Determination of the biaxial strain in the (100) plane yielding a specified mean nearest-neighbour distance for TaNbCN (P4/mmm)

The question is at which biaxial strain in the (100) plane the mean nearest-neighbour distance of TaNbCN (P4/mmm) comes to 2.222 Å, within 0.001 Å. It was answered by calculations with PET-MAD-S 1.6 using UPET. The settings available for the runs are limited to -2.4, -1.2, 0, +1.2 and +2.4 %.

Initially, a value of 2.174 Å was obtained at -2.4 %. Because stretching a crystal usually moves its atoms apart, a value that is too low indicates on which side the next setting should lie. Accordingly, -1.2 % was tried, with a result of 2.201 Å.

A linear estimate from the last two runs places the target near -0.3 %. The run was made at 0 %, the closest setting available, and gave 2.222 Å. With this, the target was reached to within the tolerance after three runs in total.